## Search among crystals of space group Cm for a target effective electron mass

Target: an effective electron mass of 0.207 mₑ, within 0.020 mₑ. Candidates: 12 crystals of space group Cm. Each is calculated in turn with rev-vdW-DF2 in VASP. Known values of the band gap from earlier calculations are listed for all candidates.

| candidate | band gap (eV) |
|---|---|
| Ga6Se5S | 0.78 |
| Bi3SbS6 | 0.58 |
| In4Se3S | 0.30 |
| Mg2GePbO4 | 1.37 |
| Mo4Te4Se3S | 0.52 |
| GaIn3S4 | 0.67 |
| NaLi7O4 | 4.33 |
| MgZn2SnO4 | 0.96 |
| Bi2Sb2TeSe3S2 | 0.45 |
| MoTeN3F3 | 0.75 |
| Ge3Sn5O8 | 1.40 |
| Al3PSeS2 | 1.38 |

Earlier results cover crystals of space group Cm. Within this group, the effective electron mass is mostly larger when the band gap is larger. This trend guides the next choice. Al3PSeS2 is calculated first. It gives 0.344 mₑ. Since the value is too high, Bi3SbS6 follows. Its band gap of 0.58 eV is smaller. The calculation gives 0.218 mₑ. The condition is fulfilled by this crystal. No further candidates are examined.